Which of the crystals that contain germanium has the wanted formation energy

Using PBE in Quantum ESPRESSO, we calculate the formation energy of 12 crystals that contain germanium one at a time until one lies within 0.100 eV/atom of -2.206 eV/atom. For each candidate the mean nearest-neighbour distance is already known from previous calculations, as shown below.

| candidate | structure | mean nearest-neighbour distance (Å) |
|---|---|---|
| NiPtGe | P3m1 | 2.4183 |
| TiGe2SnO6 | R3m | 1.9595 |
| Si2Ge3Pb | C222_1 | 2.4865 |
| Si3GeO8 | C2 | 1.6396 |
| SiGeN2O | Cc | 1.7077 |
| Si4GeC3 | P-43m | 2.0039 |
| ZrHfSiGeO8 | I-4 | 1.7996 |
| Si2Ge3Pb | C222 | 2.4970 |
| GeC | rock salt | 2.1947 |
| Ge2BiSb3Te8 | R3m | 3.0236 |
| Ti3Co3Si2Ge | P-62m | 2.4178 |
| Ti2GePbO6 | I4mm | 1.9517 |

Among crystals that contain germanium, a larger mean nearest-neighbour distance has mostly gone with a higher formation energy in earlier results. The search uses this to choose candidates.

First we calculate NiPtGe: the formation energy is -0.281 eV/atom. The value is too high. ZrHfSiGeO8, with a smaller mean nearest-neighbour distance of 1.7996 Å, comes next and gives -2.812 eV/atom. A straight line through the last two results puts the target at a mean nearest-neighbour distance of about 1.9477 Å. Of those left, Ti2GePbO6 comes nearest (1.9517 Å), and it gives -2.262 eV/atom. The result matches the target of -2.206 eV/atom, so this is the crystal sought. The search ends after three runs.